The maximum zone-centre phonon frequency without LO shift of 9 crystals that contain beryllium is calculated one candidate at a time, with PET-OMat-S in UPET, until one comes within 3.0 cm⁻¹ of 461.0 cm⁻¹. For each candidate, the mean atomic mass is known in advance. The values are:

| candidate | structure | mean atomic mass (u) |
|---|---|---|
| Pr3BePTe4 | P-43m | 108.1 |
| BeCdSeS | R3m | 58.1 |
| Mg2Be2TeSe3 | R3m | 53.9 |
| Mg2BeCd2HgSe6 | Pm | 79.7 |
| BeGeAsP | R3m | 46.9 |
| Zn2Be2Te2SeS | P3m1 | 64.4 |
| Be3BiSb | Pmm2 | 71.6 |
| BeAl2SiP4 | I-42m | 26.9 |
| Be4CdTeS4 | R3m | 40.4 |

The choice was guided by a trend found in earlier results for crystals that contain beryllium: where the mean atomic mass is higher, the maximum zone-centre phonon frequency without LO shift is mostly lower. BeGeAsP is calculated first and gives 532.0 cm⁻¹. The value exceeds the target. The next candidate therefore has a higher mean atomic mass: Mg2BeCd2HgSe6, at 79.7 u, which gives 462.4 cm⁻¹. Its value lies within the tolerance, and it is thus the crystal sought.